Looking through crystals of space group C2/m for the right band gap

The question was which of 15 crystals of space group C2/m has a band gap of 2.439 eV, within 0.100 eV. I calculated the band gap one candidate at a time with r2SCAN in the unnamed plane-wave code. Earlier calculations already give the mean nearest-neighbour distance of every candidate, listed below.

| candidate | mean nearest-neighbour distance (Å) |
|---|---|
| Sc3In2N5 | 2.246 |
| Ti5SnC6 | 2.168 |
| Sr4GeSnO8 | 2.090 |
| MgZn2C3N6 | 1.463 |
| Y2Ge2O7 | 1.838 |
| Cu5Pt | 2.562 |
| AlGa2Ag3O6 | 1.980 |
| Cd4PbSe5 | 2.833 |
| GaInSb2 | 2.915 |
| HfMoO5 | 1.868 |
| ZrTiN2 | 2.158 |
| Ac4AsPH4Br2 | 2.727 |
| Zn2Pb3Te4Se | 2.732 |
| HfTi3N4 | 2.114 |
| Hf2TaNbC4 | 2.258 |

To choose, I relied on what earlier results show for crystals of space group C2/m: where the mean nearest-neighbour distance is larger, the band gap is mostly smaller.

Starting with MgZn2C3N6, I got a band gap of 2.894 eV. With the result too high, Y2Ge2O7 came next because of its larger mean nearest-neighbour distance (1.838 Å). It gave 4.766 eV. That moved away from the target. So for Y2Ge2O7 the mean nearest-neighbour distance alone doesn't decide it. Since the result was too high, I moved to a crystal with a larger mean nearest-neighbour distance, Cu5Pt (2.562 Å), and got 0.000 eV. A straight line through the last two results puts the target at a mean nearest-neighbour distance of about 2.191 Å. Of the candidates left, Ti5SnC6 comes nearest (2.168 Å), and it gave 0.000 eV. That is too low, so the next candidate needed a smaller mean nearest-neighbour distance: HfMoO5, with 1.868 Å. It gave 2.372 eV. That puts it within the tolerance, so I stopped the search with this crystal.